### A target minimum direct gap among crystals that contain indium

Among 13 crystals that contain indium, which has a minimum direct gap of 2.30 eV? We accept a deviation of 0.07 eV. The minimum direct gap comes from revPBE calculations in SIESTA 5.4.2, one candidate at a time. Before these calculations, each structure was relaxed with PBEsol. The mean atomic mass of every candidate is known in advance. It is listed below.

```
candidate   structure  mean atomic mass (u)
AlIn2N3            Cm                    50
Sc2AlIn2N5        R3m                    42
MgGaInO4          R3m                    39
Al3InO6            R3                    29
Sc3In2N5       I4/mmm                    43
AlInCd3O6         R3m                    52
Ga4In2AsP5         Cm                    62
Mg3AlInO6         R3m                    28
AlGa4InN6          Cm                    42
Sc2In2BN5         R3m                    40
Zn3AlInO6         R3m                    39
YSc4In3N8          Pm                    45
GaInP2            R3m                    62
```

A guide for crystals that contain indium: when the mean atomic mass is higher, the minimum direct gap is mostly smaller. Earlier results show this. AlIn2N3 is tried first. Its minimum direct gap is 0.73 eV. The result falls short of the target, so a lower mean atomic mass is needed. Al3InO6 has 29 u and gives 3.88 eV. A linear estimate from the last two points gives a mean atomic mass of about 40 u. Of those left, Sc2In2BN5 comes nearest, with 40 u. It gives 1.48 eV. Since the value is too low, the next candidate has a lower mean atomic mass. That is MgGaInO4, with 39 u. Its result is 2.34 eV. This crystal fits. No further candidate is needed.